Calculations with PBEsol in VASP are carried out on 11 crystals of four elements, one at a time, to find one with a formation energy of -0.87 eV/atom, within 0.07 eV/atom.

Earlier calculations provide the mean nearest-neighbour distance for every candidate, as summarised in the following table.

```
candidate    structure  mean nearest-neighbour distance (Å)
GaIn3Bi3As        Pmm2                                2.765
ScAl2BiN4         R-3m                                2.161
Zr2HfTiO8         Immm                                2.012
Mn3CoNi2Pt2       C2/m                                2.585
Ti3Ta2CuRu4       P4mm                                2.642
HfTi2Nb2N5         R3m                                2.161
Mg2Pb3SeS4         R3m                                2.796
Na2CdSnSe4        C2/m                                2.779
Ti3Nb3Si2C4       P3m1                                2.229
BaSrCu2O4          P-1                                2.039
NaInCd2Se4       I-42m                                2.631
```

Earlier results for crystals of four elements show that those with a larger mean nearest-neighbour distance mostly have a higher formation energy. This relation is used to guide the choice of candidates.

The search begins with BaSrCu2O4. Its formation energy is calculated to be -1.77 eV/atom. The value lies below the target. The search therefore moves to Ti3Nb3Si2C4, whose mean nearest-neighbour distance of 2.229 Å is larger, and obtains -0.79 eV/atom. Since the result exceeds the target, the next candidate should have a smaller mean nearest-neighbour distance. ScAl2BiN4, at 2.161 Å, is selected and yields -0.84 eV/atom. The value agrees with the target of -0.87 eV/atom within the tolerance, so this crystal is the one being looked for.